The aim is to find the strain along [010] under uniaxial stress at which ZnSn5O6 (Pmm2) has a minimum direct gap of 1.75 eV (tolerance 0.01 eV). Calculations were run with GLLB-SC in GPAW. Before these calculations, all geometries had been optimised using r2SCAN+D3(BJ). The available settings are limited to -2, -1, 0, +1 and +2 %.

The first run, at 0 %, gives 1.81 eV. As the result exceeds the target and one run cannot indicate the way to go, a further calculation is done at +2 %, with a result of 1.88 eV. The last two runs, joined by a straight line, point to about −1.7 %. Taking the nearest available setting, −2 %, gives 1.76 eV. This meets the target within the tolerance, and the search finished after three runs.